The target was a band gap of 2.4 eV, within 0.2 eV. The candidates were 9 crystals that contain silicon. I calculated one at a time, with HSE06@PBE in GPAW 26.7.0. The structures were relaxed with PBEsol before these calculations. The table lists the mean atomic mass of each candidate. These values were known beforehand.

```
candidate,mean atomic mass (u)
Zn2SiO4 (Pbam),31.8
ZrSiGe4N8 (R3m),37.3
MgZnSi2S6 (P1),33.8
Si3Sn (Imm2),50.7
Si7Sn (I-42m),39.4
Si3GeO8 (P2/m),23.7
Si5GeN8 (F-43m),23.2
ZrSi2N4 (Imma),29.1
ZnAl2SiN4 (Pm),25.4
```

Among crystals that contain silicon, a higher mean atomic mass mostly goes with a smaller band gap. That guides the choice here.

The first candidate was Si7Sn. Its band gap came out at 1.0 eV.

That falls short. A crystal with a lower mean atomic mass should help, so I ran ZrSi2N4, whose mean atomic mass is 29.1 u. It gave 1.6 eV.

The value was too low, so the next candidate needed a lower mean atomic mass. Si3GeO8 has 23.7 u. Its result was 5.9 eV.

A straight line through the two latest results hits the target at a mean atomic mass of about 28.1 u. The best match left is ZnAl2SiN4, at 25.4 u, and it gave 4.0 eV.

The search came up empty after four runs. For a target of 2.4 eV, the results and the search rule say the mean atomic mass should lie between 25.4 u and 29.1 u. No untried candidate does. ZrSi2N4 was the closest, at 1.6 eV.